So here's the problem: for NbAlPb2O6 (P4/mmm), what strain along [110] under uniaxial stress gives a band gap of 0.89 eV, to within 0.01 eV? We'll work it out with PBE calculations in FLEUR. Runs exist for 0, +1, +2 and +3 %. Those are the only settings we can pick from.

Starting at 0 %, the result is 0.95 eV. So the opening run was at the edge of the range, and it gave too high a value. There is no room to go further out, which means every remaining candidate is on one side. We take +1 % next and get 0.93 eV.

A straight line through the last two results hits the target at roughly +3.0 %. The nearest setting to that is +3 %, which gives 0.86 eV. Using a straight line through the two latest runs, we'd expect the target at about +2.1 %. We run the nearest setting, +2 %, and get 0.89 eV. Since this is within the tolerance of the target value, there is no need for another run.

To keep track, the table below lists every run so far in the order it was carried out.

\begin{tabular}{lr}
\hline
strain (\%) & band gap (eV) \\
\hline
0 & 0.95 \\
1 & 0.93 \\
3 & 0.86 \\
2 & 0.89 \\
\hline
\end{tabular}